I looked for one of 12 films that contain silicon with an ionisation energy of 7.53 eV within 0.20 eV, calculating the candidates one by one with PBE in VASP 6.6.1. Here are the mean nearest-neighbour distances of the candidates, as known from previous calculations:

| candidate | crystal structure | film | mean nearest-neighbour distance (Å) |
|---|---|---|---|
| HfSiO4(100) | I-4m2 | 5.6 Å | 1.77 |
| Cd2Si2SbAs3(11-20) | – | 8 Å, Sb at the surface | 2.45 |
| SnSiO4(100) | – | 9 Å, O at the surface | 1.77 |
| Si3SnC4(11-20) | R3m | 8.1 Å | 1.88 |
| SiO2(0001) | P3_121 | 12.9 Å | 1.61 |
| TiSiC2(10-10) | P6_3mc | 11.1 Å | 1.89 |
| In2Si2O7(110) | C2/m | 15.7 Å | 1.74 |
| MgSiN2(11-20) | P3m1 | 4.7 Å | 1.77 |
| Si2CN4(100) | Aea2 | 11.1 Å | 1.49 |
| SrCaSi(100) | Pnma | 8.1 Å | 3.12 |
| SiGeO4(110) | I4_1md | 6.5 Å | 1.78 |
| TiSiO4(100) | Cmmm | 15.7 Å | 1.81 |

I chose candidates with one trend in mind: in earlier results for films that contain silicon, those with a larger mean nearest-neighbour distance tend to have a lower ionisation energy. SiGeO4(110) was calculated first and gave an ionisation energy of 8.45 eV. That is too high, so the next candidate had a larger mean nearest-neighbour distance: TiSiC2(10-10), at 1.89 Å. It gave 3.21 eV. A straight line through the last two results puts the target at a mean nearest-neighbour distance of about 1.80 Å. Of those left, TiSiO4(100) comes nearest with 1.81 Å, and it gave 7.48 eV. This crystal fits the target, so no further candidates needed checking.